### Search among crystals of space group R-3m for a set volume per atom

Among 16 crystals of space group R-3m, one with a volume per atom of 13.1 Å³ (tolerance 0.9 Å³) is sought. The volume per atom is calculated candidate by candidate using LDA in CP2K.

For each candidate, the mean atomic mass is known in advance:

| candidate | mean atomic mass (u) |
|---|---|
| Si3Ge3N8 | 29.59 |
| Sc2Bi2Te3 | 127.24 |
| Ca3MgC4N8 | 19.04 |
| Co3Pb2 | 118.24 |
| CoNi4Si10 | 38.30 |
| Zr2CN | 52.12 |
| AlCo | 42.96 |
| CsLaTe2 | 131.75 |
| ZnPbI4 | 130.03 |
| GaS | 50.89 |
| Cu | 63.55 |
| MgSiP2 | 28.58 |
| Sc2GeTe4 | 96.13 |
| GaAgO2 | 52.40 |
| InAgSe2 | 95.16 |
| PbBi2Te4 | 162.22 |

In earlier results for crystals of space group R-3m, those with a higher mean atomic mass have mostly had a larger volume per atom. This trend, which holds for crystals of space group R-3m, is used to guide the choice.

Starting with GaS, the result is 20.7 Å³. The result exceeds the target, so a crystal with a lower mean atomic mass is needed. Ca3MgC4N8, with 19.04 u, gives 13.0 Å³. The search is complete after two runs, as this is the crystal sought.